## Finding the share of Si replaced by Ge that gives Si3N4 (P6_3/m) the lattice parameter a we want

So, for Si3N4 (P6_3/m): which share of Si replaced by Ge brings its lattice parameter a to 8.04 Å, to within 0.02 Å? We'll work it out with PBE, using the unnamed plane-wave code. Keep in mind that the choices are 0, 33.3, 50, 83.3 and 100 %. We can't do a run at any other setting.

First try: 50 %, which gives 7.90 Å.

That's too low, and from one run we can't tell which way to go, so we try 100 %. It gives 8.13 Å.

The linear estimate from the last two runs puts the target at about 80 %. At 83.3 %, the nearest option, we get 8.05 Å.

This is close enough to 8.04 Å, within the tolerance, so the search is done after three runs.